### Finding the biaxial strain in the (001) plane at which Na5I2Cl3 (C2/m) has a desired in-plane stress

Calculations with PET-OMAD-S in UPET were used to locate the biaxial strain in the (001) plane at which the in-plane stress of Na5I2Cl3 (C2/m) came to -0.19 GPa, within 0.04 GPa. Only the settings -1, -0.5, +0.5 and +1 % were available for the calculations.

A first calculation was performed at -1 % and yielded -0.39 GPa. The value obtained so far was too low. Since more stretching needs more tensile stress, the search moved to -0.5 %, which gave -0.22 GPa. With this value within the tolerance, the search ended.